Problem: at which biaxial strain in the (001) plane does the maximum zone-centre phonon frequency without LO shift of LaH2 (fluorite) reach 967 cm⁻¹, to within 1 cm⁻¹? We answer this with r2SCAN calculations in the unnamed code. Keep in mind that calculations are available only at -1, -0.5, 0, +0.5 and +1 %, so the answer has to be one of these settings.

A first run at +1 % gives 954 cm⁻¹. A value that is too low at an extreme setting leaves only one direction open. Accordingly, 0 % was examined next, and it gave 962 cm⁻¹. The linear estimate through the last two runs is about -0.62 %. At -0.5 %, the nearest setting available, the result is 967 cm⁻¹. The target is met within the tolerance, and the search is complete.